### Finding the share of Pt replaced by Pd at which TiPt3Si3Ge (Pm) reaches a chosen lattice parameter b

The question here is at which share of Pt replaced by Pd the lattice parameter b of TiPt3Si3Ge (Pm) reaches 3.16 Å, within 0.02 Å. Calculations with PBEsol in SIESTA answer it. Since the calculations can only be done at 0, 33.3, 66.7 and 100 %, the question really comes down to which of these settings gets closest.

The first run, at 100 %, gives 3.08 Å. Starting at an extreme setting has a useful consequence here: the value was too low, so every remaining candidate lies on the same side. The next run used 33.3 % and returned 3.55 Å. With the target somewhere between 33.3 % and 100 %, the obvious next setting is 66.7 %. The result is 3.17 Å. That is close enough to 3.16 Å, so no further runs were needed.

Here are the same runs again as a table, in the order they were done.

```
share replaced (%)	b (Å)
100	3.08
33.3	3.55
66.7	3.17
```